**Selecting one of the crystals that contain oxygen by its band gap**

Target: a band gap of 3.302 eV, within 0.100 eV. Candidates: 9 crystals that contain oxygen. Each is calculated with HSE06 in the unnamed code, one at a time. The following table gives the mean nearest-neighbour distance of every candidate. The values come from earlier calculations.

```
candidate                  mean nearest-neighbour distance (Å)
TiO2 (rutile)                                           1.9385
BaTiO3 (cubic perovskite)                               2.1532
ScInB2O6 (R-3)                                          1.5288
Ca2Ti2S3O3 (Fmm2)                                       2.1064
Mg2ZnCdO4 (P3m1)                                        1.9925
SrSnO3 (I4/mcm)                                         2.1572
ZrAl2PbO6 (R32)                                         1.9689
CaZrAl2O6 (R32)                                         1.9299
Na2TaNbO6 (R3)                                          2.0037
```

Among crystals that contain oxygen, earlier results link a larger mean nearest-neighbour distance to a smaller band gap in most cases. We use this to choose. A first calculation on Na2TaNbO6 gives 4.260 eV. The value is above the target, so we pick a larger mean nearest-neighbour distance. BaTiO3 has 2.1532 Å and gives 3.258 eV. This crystal is the one that was looked for.